### Using the biaxial strain in the (0001) plane to reach a given density for MgCdTeS (P3m1)

We look for the biaxial strain in the (0001) plane that brings the density of MgCdTeS (P3m1) to 4.431 g/cm³, with a tolerance of 0.009 g/cm³, using PBEsol calculations in Quantum ESPRESSO. Calculations can only be run at the following settings: -3.6, -2.4, -1.2 and 0 %.

The first run, at 0 %, gives 4.312 g/cm³. The current value is too low, and stretching a crystal usually lowers its density. This points towards -1.2 %, where the result is 4.371 g/cm³.

A straight line through the last two runs reaches the target at about -2.4 %. The nearest available setting is -2.4 %, which gives 4.435 g/cm³. The target of 4.431 g/cm³ is met within the tolerance, and the search ends here.

The runs discussed so far are summarised below, in the order in which they were performed.

\begin{tabular}{lr}
\hline
strain (\%) & density (g/cm³) \\
\hline
0 & 4.312 \\
-1.2 & 4.371 \\
-2.4 & 4.435 \\
\hline
\end{tabular}